# Computational screening of crystals of three elements by maximum zone-centre phonon frequency without LO shift

The aim is a maximum zone-centre phonon frequency without LO shift of 789.17 cm⁻¹ (within 30.00 cm⁻¹) among 12 crystals of three elements. PBEsol calculations in VASP treat one candidate at a time. Earlier calculations give the mean nearest-neighbour distance of each candidate, as listed below.

```
candidate	structure	mean nearest-neighbour distance (Å)
B4PN3	Pm	1.623
Mg2NCl	R-3m	2.291
Ge3SnO8	P2/m	1.911
AlCoCu	I4mm	2.430
LiLuO2	I4_1/amd	2.170
Ge2SeS	Pmm2	2.585
ZrSi4C5	R3m	1.918
Ti2PtRh	P4/mmm	2.692
ZrGeO4	Cmmm	1.942
ScAlAs2	P-4m2	2.513
KSbF6	Fm-3m	1.995
AlInBi2	P-4m2	2.799
```

The choice of candidates relies on a trend from earlier results for crystals of three elements: a larger mean nearest-neighbour distance mostly goes with a lower maximum zone-centre phonon frequency without LO shift.

Starting with Ti2PtRh yields 324.38 cm⁻¹. Next is LiLuO2, whose mean nearest-neighbour distance of 2.170 Å is smaller. Its result is 522.58 cm⁻¹. Since the value is too low, Ge3SnO8 is tried next, having a smaller mean nearest-neighbour distance of 1.911 Å. It yields 794.16 cm⁻¹. This identifies the crystal sought, which concludes the search.